We sought the biaxial strain in the (0001) plane at which the mean nearest-neighbour distance of Bi2TeI (R-3m) reaches 3.0918 Å, within 0.0010 Å. The mean nearest-neighbour distance was calculated with r2SCAN+D3(BJ) in VASP 6.6.1. Only -2.4, -1.6, -0.8 and 0 % are available as settings for the runs.

The first run, at 0 %, gives 3.0984 Å. It is known that stretching a crystal usually moves its atoms apart. The result so far was too high, so the next setting was -0.8 %. This gave 3.0917 Å. With 3.0917 Å at -0.8 %, the target is met after two runs.